We search 13 crystals of space group P1 for a band gap of 2.0 eV, within 0.2 eV, calculating one candidate at a time with LDA in VASP. Below, the mean atomic mass is listed for each candidate. These values are already known.

```
candidate   mean atomic mass (u)
GaIn2SbAs2                  95.2
PtSn2                      144.2
H6CSO                        7.3
BN                          12.4
H3C2ClF4                    13.8
LiH21O11                     6.2
Si                          28.1
TiSi16                      29.2
H4CN2O                       7.5
H3CCl                       10.1
Si16O                       27.4
H                            1.0
AlN                         20.5
```

Earlier results for crystals of space group P1 show that those with a higher mean atomic mass mostly have a smaller band gap. This guides the choice among the candidates. The first candidate is H3CCl, with a band gap of 3.9 eV. The result is above the target. We turn to TiSi16, whose mean atomic mass is higher at 29.2 u, and obtain 0.0 eV. The last two results, joined by a straight line, reach the target at a mean atomic mass of about 19.4 u. Next comes AlN, the closest left at 20.5 u, which gives 3.8 eV. Based on a straight line through the last two values, the target lies at a mean atomic mass of approximately 24.6 u. The closest candidate not yet calculated is Si16O, at 27.4 u, and its result is 0.3 eV. No crystal meeting the condition was found in four runs. Taken together with the guiding rule, the results narrow the wanted mean atomic mass to the interval between 20.5 u and 27.4 u. The untried candidates all lie outside it, so the search ends. The closest value obtained was 0.3 eV, for Si16O.